The aim was to identify, among 16 crystals that contain vanadium, a crystal whose mean nearest-neighbour distance equals 2.0334 Å to within 0.0300 Å. Calculations at the PBE level were run with VASP 6.6.1 for one candidate at a time.

Known values of the mean atomic mass for the candidates are listed as follows.

| candidate | structure | mean atomic mass (u) |
|---|---|---|
| TaVP2 | Pmm2 | 73.46 |
| VMnB2O6 | R-3 | 22.35 |
| ZrV2 | cubic Laves | 64.37 |
| VWSe4 | Cmmm | 91.78 |
| Li2VSbO6 | P4/m | 28.26 |
| VRuN2 | P4/mmm | 45.01 |
| VInO4 | Cmmm | 38.29 |
| VCrS2O2 | Cmmm | 33.18 |
| VWSi2C4 | P3m1 | 42.37 |
| TiVCu2 | Pmm2 | 56.48 |
| VCuS2 | P-3m1 | 44.65 |
| Ti2NbVSe8 | Pmmm | 72.61 |
| Ti2VMoN4 | Cm | 37.33 |
| TiVCN | P3m1 | 31.21 |
| TaVCN | P3m1 | 64.48 |
| Cs3ScV2O8 | P-3m1 | 48.11 |

The selection is guided by earlier results for crystals that contain vanadium, in which a higher mean atomic mass mostly went with a larger mean nearest-neighbour distance.

Ti2NbVSe8 was calculated first, yielding a mean nearest-neighbour distance of 2.5014 Å. The value exceeds the target. Accordingly, VCuS2, whose mean atomic mass is lower at 44.65 u, was calculated next and yielded 2.4654 Å. A result above the target was obtained, so VMnB2O6 was selected, having a lower mean atomic mass of 22.35 u. The calculation gave 1.5218 Å. A linear estimate from the last two results indicated a mean atomic mass of about 34.44 u. The nearest remaining candidate, VCrS2O2 (33.18 u), yielded 2.0598 Å. This crystal meets the tolerance and is recorded as the result of the search, which required four runs.